Target: gap between filled and empty levels of 1.512 eV, tolerance 0.060 eV. Candidates: 8 gallium-doped crystals that contain phosphorus. Method: PBE. Program: VASP 6.6.1. Calculations are made one candidate at a time.

The candidates and their change in volume per atom, as obtained in earlier calculations:

\begin{tabular}{lrrr}
\hline
candidate & crystal structure & defect & change in volume (\%) \\
\hline
InP & zinc blende & Ga-doped, cell of 32 atoms & -1.422 \\
AlP & zinc blende & Ga-doped, cell of 32 atoms & 0.005 \\
In4AsP3 & R3m & Ga-doped, cell of 32 atoms & -1.375 \\
MgGeP2 & I-42d & Ga-doped, cell of 32 atoms & -0.513 \\
Zn2HgSn3P6 & P-4m2 & Ga-doped, cell of 24 atoms & -2.119 \\
BP & wurtzite & Ga-doped, cell of 36 atoms & 3.623 \\
Al4AsP3 & R3m & Ga-doped, cell of 32 atoms & 0.025 \\
Al3As2P & I-4m2 & Ga-doped, cell of 30 atoms & 0.050 \\
\hline
\end{tabular}

Among gallium-doped crystals that contain phosphorus, a larger change in volume per atom has mostly gone with a larger gap between filled and empty levels in earlier results. The next candidate is chosen on this basis.

For Ga-doped InP, the first crystal calculated, the gap between filled and empty levels comes out as 0.482 eV. To raise the result, Ga-doped Al3As2P is chosen, whose change in volume per atom is larger (0.050 %). Its value is 1.481 eV. This crystal meets the criterion, which concludes the search.